Using MACE 0.3.16 with MACE-MPA-0, we change the pressure for NaPTeSe (P3m1) until its lattice parameter c lies within 0.010 Å of 7.256 Å. Runs can be done only at 0, 1.5, 3 and 4.5 GPa.

A first calculation at 0 GPa yields 7.355 Å. So far the result is too high, and pressure usually shortens the lattice parameters. The search therefore moves to 3 GPa and obtains 7.170 Å.

A linear estimate based on the last two runs gives about 1.6 GPa. The closest setting available is 1.5 GPa, with 7.251 Å. That meets the target 7.256 Å within the tolerance. Search complete after three runs.